## Searching among crystals of space group Fmm2 for a chosen density of states near the Fermi level

The question here is which of 12 crystals of space group Fmm2 has a density of states near the Fermi level of 0.67 states/eV per atom, to within 0.03 states/eV per atom. I calculated the density of states near the Fermi level of the candidates one after another with LAK, using VASP 6.6.1. I took the crystal structures from earlier relaxations performed with PBEsol. The mean atomic mass of each candidate is already known and is listed in the table below.

```
candidate,mean atomic mass (u)
Ag2AuSb3,129.66
PtRh7,114.43
Al3InCu2,53.81
Al3NiCu2,44.46
Si3C,24.07
Co7Pt,75.95
PtRu7,112.82
Al3InAu2,98.28
Al3CoCu2,44.50
Al3Cu2Ir,66.71
TiAlW,86.23
PtIr7,192.58
```

Among crystals of space group Fmm2, a higher mean atomic mass has in earlier calculations mostly gone together with a higher density of states near the Fermi level, and I relied on this to choose the next candidate.

1. The first candidate was TiAlW, for which I obtained a density of states near the Fermi level of 0.72 states/eV per atom.
2. With the result too high, I selected Co7Pt, which has a lower mean atomic mass of 75.95 u. It yielded 0.67 states/eV per atom.

This matches the target of 0.67 states/eV per atom within the tolerance, so the search ended here after two runs.